Here we search for the biaxial strain in the (10-10) plane that brings the density of InAs (wurtzite) to 5.437 g/cm³ within 0.008 g/cm³, using PBEsol in SIESTA 5.4.2. We can only run the calculation at the following settings: -0.8, 0, +0.8 and +1.6 %.

At 0 %, the starting point, the result is 5.487 g/cm³. At this point the value is too high. Recall that stretching a crystal usually lowers its density. Following this, we move to +1.6 %, which gives 5.381 g/cm³. Drawing a straight line through the last two points, we expect the target at about +0.75 %. At +0.8 %, the nearest setting we can use, the result is 5.434 g/cm³. That is within the tolerance, and the search ends here.